Which of the crystals of space group P-62m has the wanted elastic constant C12

Aim: among 11 crystals of space group P-62m, find one with an elastic constant C12 of 168 GPa, within 5 GPa. Candidates are calculated one by one with PBEsol in the unnamed plane-wave code.

The formation energy of every candidate is already known from earlier calculations. The values are these.

| candidate | formation energy (eV/atom) |
|---|---|
| ThNa2F6 | -3.55 |
| Al2Ir | -0.75 |
| Cu2Si | -0.05 |
| TiNbSi | -0.73 |
| ScIrAs | -1.01 |
| TiTaSi | -0.67 |
| SrLiP | -0.99 |
| Pt5Mo | -0.19 |
| Zr3Al3PdRh2 | -0.85 |
| ZrTiGe | -0.83 |
| TaMoSi | -0.58 |

Among crystals of space group P-62m, a higher formation energy has mostly gone with a higher elastic constant C12 in earlier results. The search uses this as a guide, within crystals of space group P-62m.

For Pt5Mo, the first candidate, the elastic constant C12 is 219 GPa. That is too high, so next comes a crystal with a lower formation energy: ScIrAs, at -1.01 eV/atom. It gives 125 GPa. A straight line through the two latest results meets the target at a formation energy of about -0.63 eV/atom. TiTaSi (-0.67 eV/atom) is the nearest still untried, and it gives 121 GPa. The result for TiTaSi moved away from the target, against the rule of thumb. So formation energy is not all that counts. The search continues. Since the value is too low, TaMoSi is chosen for its higher formation energy of -0.58 eV/atom. Its result is 166 GPa. This crystal is the one sought. The search is complete after four runs.